## Searching among crystals that contain carbon for a crystal with a set formation energy

The task is to find, among 12 crystals that contain carbon, one with a formation energy of 0.40 eV/atom to within 0.07 eV/atom. I run PBEsol in VASP for one candidate after another.

Earlier calculations provide the volume per atom for all candidates, as follows.

```
candidate,structure,volume per atom (Å³)
BaPd2SeC,P4mm,18.886
TaNb2CN2,P3m1,10.835
ZrHfCN,P2/m,12.042
TiTaNb2C2,P3m1,13.476
Si8GeC3,Pm,15.126
GePbB2C,Ima2,15.713
Ta3C2,P6_3/mmc,13.072
ZrHf2C2N,P2/m,12.103
HfTi2Nb2C2N3,Imm2,10.485
TaWCN,Pmm2,10.505
TiCrAlC,P3m1,12.070
Hf4Al2CN,P-3m1,15.805
```

In earlier results for crystals that contain carbon, the formation energy was mostly higher when the volume per atom was larger. This guides the search.

The first candidate is GePbB2C, with a formation energy of 0.65 eV/atom. The result is above the target. Next is Si8GeC3, with a smaller volume per atom of 15.126 Å³, which gives 0.35 eV/atom. With this crystal the search is complete after two runs.